The question addressed here is which biaxial strain in the (001) plane brings the density of MgMoPb2O6 (I4/m) to 8.18 g/cm³, to within 0.01 g/cm³, and it is answered by a series of PBE calculations with VASP. Runs are available at -3, -2, -1 and 0 % and at no other setting.

At 0 %, the starting point of the search, the result is 8.10 g/cm³. As the current result is too low and stretching a crystal usually lowers its density, the search continues on the side this indicates, with −2 %. That run gives 8.25 g/cm³. Fitting a straight line to the last two results suggests a setting of about −1.1 %. The run at −1 %, which is closest to this estimate, gives 8.18 g/cm³. The result therefore agrees with the target of 8.18 g/cm³ within the tolerance, and no further runs are needed.

Below, the runs are listed one by one in the order in which they were made.

| strain (%) | density (g/cm³) |
|---|---|
| 0 | 8.10 |
| −2 | 8.25 |
| −1 | 8.18 |